At which biaxial strain in the (0001) plane does the mean nearest-neighbour distance of GaIn3N4 (P3m1) reach 2.076 Å, within 0.001 Å? To answer this, we ran PBEsol calculations in VASP. Runs exist for -1, -0.5, 0, +0.5 and +1 % and for no other settings.

Starting at 0 %, we get 2.072 Å.

So far the result is too low. We know that stretching a crystal usually moves its atoms apart, so the search moves to +1 %. That run gives 2.081 Å.

A linear estimate from the last two runs points to about +0.44 %. We use +0.5 %, the closest setting available, and get 2.076 Å.

That counts as a match for the target, and the search ends here after three runs.